### Finding the strain along [11-20] under uniaxial stress that sets the minimum direct gap of MgAl2C2 (P-3m1)

At which strain along [11-20] under uniaxial stress does the minimum direct gap of MgAl2C2 (P-3m1) reach 2.867 eV, within 0.010 eV? PBEsol calculations in VASP 6.6.1 are used to find out. Runs are available only at -3, -2, -1 and 0 %.

Run 1 at 0 %: 2.897 eV. A run at one limit of the range gave a value that is too high. The search can only move inward from there. Next comes -1 %, with a result of 2.873 eV. This meets the target of 2.867 eV within the allowed deviation. No further runs are needed.